The aim is to find the biaxial strain in the (001) plane for which AlAuRu3B7 (Pm) has an in-plane stress of 3.1 GPa, to within 0.7 GPa. Calculations with PBEsol, carried out in Quantum ESPRESSO, serve this purpose. For this purpose, computations are limited to the values -2, -1, +1 and +2 %.

A first calculation is carried out at -2 % and returns -6.5 GPa.
The result so far is too low. The relation that more stretching needs more tensile stress determines the side on which the search continues, and the calculation at -1 % yields -2.6 GPa.
Drawing a straight line through the two most recent runs gives an estimate of about +0.5 %. Of the available settings, +1 % lies nearest, and the run there gives 3.3 GPa.
This agrees with the target within the tolerance, so no further calculation is required.